# Screening crystals of four elements for a target formation energy

11 crystals of four elements are candidates. Goal: formation energy −2.6731 eV/atom within 0.1000 eV/atom. The formation energy of each is computed in turn with PBEsol in Quantum ESPRESSO 7.5. Mean nearest-neighbour distance from earlier calculations, by candidate:

| candidate | structure | mean nearest-neighbour distance (Å) |
|---|---|---|
| HfCu2HgS4 | I-42m | 2.3333 |
| Ge2Sn2SeS3 | Cm | 2.6814 |
| MgHgNF | P3m1 | 2.0005 |
| Li2ZnCdF6 | R3 | 1.9712 |
| Ta2VCN2 | Amm2 | 1.9951 |
| Zr2TiSiO8 | I-4m2 | 1.7831 |
| Li2CdSnS4 | Pmn2_1 | 2.4104 |
| YScGaN3 | Imm2 | 2.1901 |
| In3SbAsP | Cm | 2.6078 |
| ZrMoSi3Ge | Amm2 | 2.6902 |
| Ga3In2As3P2 | Imm2 | 2.4485 |

For crystals of four elements, earlier results indicate that mean nearest-neighbour distances and formation energies mostly rise together. Candidates are chosen accordingly. Starting with HfCu2HgS4, the calculation gives −0.6503 eV/atom. Too high. Next is Zr2TiSiO8, with the smaller mean nearest-neighbour distance of 1.7831 Å, giving −3.2422 eV/atom. Linear estimate: target at mean nearest-neighbour distance ≈ 1.9039 Å. The closest remaining candidate, Li2ZnCdF6 at 1.9712 Å, gives −2.5027 eV/atom. Outcome: no match. Expected mean nearest-neighbour distance: 1.7831 Å to 1.9712 Å, based on results to date and the rule guiding the search. Untried candidates in this interval: none. Closest: Li2ZnCdF6, at −2.5027 eV/atom. Total: three runs.